For Si2N2O (Cmc2_1), we look for the share of Si replaced by Bi that brings the gap between filled and empty levels to 4.982 eV, allowing a tolerance of 0.200 eV. Each run is a calculation with PBE in Quantum ESPRESSO. We should keep in mind that runs can only be made at the following settings: 0, 8.33, 12.5 and 25 %.

At 12.5 %, the starting point, the result is 0.284 eV.

That is too low, and from one run we cannot tell which way to go. So we try 8.33 % as well, which gives 0.321 eV.

The step helped but fell short, so we push on to 0 %, which yields 4.868 eV.

This meets the target: at 0 % the value is 4.868 eV, after three runs in all.